Finding a crystal with the wanted basal-plane lattice thermal conductivity at 300 K among crystals that contain calcium

The question was which of 9 crystals that contain calcium had a basal-plane lattice thermal conductivity at 300 K of 2.97 W/(m K), within 0.50 W/(m K). I calculated the basal-plane lattice thermal conductivity at 300 K for one candidate at a time with PBEsol in VASP 6.6.1.

The table below gives the known mean atomic mass of each candidate.

```
candidate	mean atomic mass (u)
Sr2CaO3 (P-3m1)	44
CaCdC2O6 (R-3)	27
BaCa2As2 (P-3m1)	73
CaMgO2 (R-3m)	24
CaHgF4 (P4/nmm)	53
CaMg2N2 (P-3m1)	23
Ca3Sb2 (P-3m1)	73
CaLi2SiO4 (I-42m)	18
SrCaS2 (P4/mmm)	48
```

I relied on a trend seen in earlier results for crystals that contain calcium: a higher mean atomic mass mostly came with a lower basal-plane lattice thermal conductivity at 300 K.

1. The search began with CaLi2SiO4, for which I got 8.07 W/(m K).
2. Since the value was too high, I went for Sr2CaO3, with a higher mean atomic mass of 44 u. It came out at 7.01 W/(m K).
3. That was too high, so I took a crystal with a higher mean atomic mass next: CaHgF4, with a mean atomic mass of 53 u. It gave 2.49 W/(m K).

Since that was close enough to 2.97 W/(m K), this crystal was the one sought.